Our question concerns GeSnN2 (Ima2): which biaxial strain in the (001) plane yields a volume per atom of 14.814 Å³ within 0.020 Å³? We proceed by running SevenNet-l3i5 calculations in SevenNet. Calculations are available only at 0, +0.5, +1 and +1.5 %, so the answer has to be one of these settings.

At +1.5 %, the starting point, the result is 14.928 Å³. +0.5 % is the next choice: the value is too high, and stretching a crystal usually gives it more volume. It yields 14.704 Å³.

A linear estimate based on the last two results gives about +0.99 %. The closest setting available is +1 %, and there the result is 14.815 Å³. With 14.815 Å³ at +1 %, the target of 14.814 Å³ is met, after three runs.

All of the calculations mentioned so far appear below, listed in the order in which they were run.

| strain (%) | volume per atom (Å³) |
|---|---|
| 1.5 | 14.928 |
| 0.5 | 14.704 |
| 1 | 14.815 |